The density of states near the Fermi level of 9 films that contain cadmium is to be calculated with PBEsol in the unnamed plane-wave code, one candidate at a time, until one meets 0.19 states/eV per atom within 0.04 states/eV per atom.

For each candidate, the mean nearest-neighbour distance has already been calculated, and these values are collected in the following table.

```
candidate,crystal structure,film,mean nearest-neighbour distance (Å)
CdSe(110),rock salt,6.0 Å,2.7632
Li4Cd2CuAg(110),–,"9 Å, Cu at the surface",2.6309
ZnCdO2(110),P4/mmm,6.8 Å,2.1575
Hf4CdAu(110),–,"9 Å, Cd at the surface",2.8678
Th2Cd3Hg3(0001),–,"10 Å, Hg at the surface",3.0205
CdO(001),rock salt,18.8 Å,2.3399
NbCd3(111),Cu3Au type,7.3 Å,2.9436
HfCd(110),–,"9 Å, Cd at the surface",2.9662
Cd2SeS(100),P4/nmm,6.0 Å,2.6459
```

Previous results for films that contain cadmium suggest that their density of states near the Fermi level mostly rises with the mean nearest-neighbour distance, being higher where the mean nearest-neighbour distance is larger. This relation guided which candidates were tried. For the first candidate, Th2Cd3Hg3(0001), the calculation gives 0.67 states/eV per atom. Since the result lies above the target, we turn to a crystal with a smaller mean nearest-neighbour distance, namely Cd2SeS(100) (2.6459 Å), which yields 0.30 states/eV per atom. A straight line through the last two results puts the target at a mean nearest-neighbour distance of about 2.5345 Å. Of the remaining candidates, Li4Cd2CuAg(110) comes closest (2.6309 Å), and it gives 0.53 states/eV per atom. The result for Li4Cd2CuAg(110) runs against the rule of thumb and away from the target, indicating that the mean nearest-neighbour distance does not fully determine it. The search proceeds. With the result too high, the search moves to CdO(001), whose mean nearest-neighbour distance of 2.3399 Å is smaller, and obtains 0.21 states/eV per atom. Since this result lies within the tolerance, the crystal is the one sought, and no further candidates were needed.